# Finding the biaxial strain in the (100) plane that gives MnCo4Ni3 (P-4m2) the wanted volume per atom

We looked for the biaxial strain in the (100) plane at which the volume per atom of MnCo4Ni3 (P-4m2) comes to 11.115 Å³, give or take 0.010 Å³. All runs were done with PET-OMat-S in UPET 0.3.1. Runs exist for -1.6, -0.8, 0, +0.8 and +1.6 % and for no other settings.

The first run, at −0.8 %, gives 10.979 Å³. So far the result is too low. We know that stretching a crystal usually gives it more volume, so the search moves to 0 %. That run gives 11.050 Å³. The last two points, joined by a straight line, hit the target at about +0.73 %. At +0.8 %, the nearest setting on offer, the result is 11.119 Å³. That is within the tolerance, so the search stops here.